# Which crystal to pick among crystals that contain gallium for a target band gap

The goal here is to find, among 13 crystals that contain gallium, one with a band gap of 4.6 eV, within 0.1 eV. Candidates were calculated one after another with HSE06 in VASP 6.6.1. Structures were relaxed with r2SCAN first, and the properties were then calculated on those fixed structures with a different method. Below are the candidates with their mean atomic mass, a property known in advance.

```
candidate       structure  mean atomic mass (u)
TiGa3N4             Pm-3m                    39
Ga2AsN                R3m                    57
Al5Ga3Sb7As            P1                    79
ScGaIn2O6           P-6m2                    44
Sc6Al3Ga2InN12        P-1                    32
Ga2BAsP2            I-4m2                    48
GaCuO2           P6_3/mmc                    41
Al4GaN5               I-4                    25
Al2GaAsP2            P3m1                    43
AlGa2In2Sb5        C222_1                   100
Ga2AgAsSe2          I-4m2                    80
Al5GaP6             P-4m2                    33
Sc2GaInSe6             R3                    75
```

The choice is guided by earlier results for crystals that contain gallium. In these, crystals with a higher mean atomic mass mostly have a smaller band gap.

The first candidate is TiGa3N4, whose band gap comes out at 0.0 eV. The result lies below the target. We therefore moved to a lower mean atomic mass and tried Sc6Al3Ga2InN12 (32 u), which gives 2.4 eV. The last two results, joined by a straight line, suggest a mean atomic mass of about 26 u. The nearest candidate still available is Al4GaN5 at 25 u. It gives 4.6 eV. The search is finished: this is the crystal that was sought, found after three runs.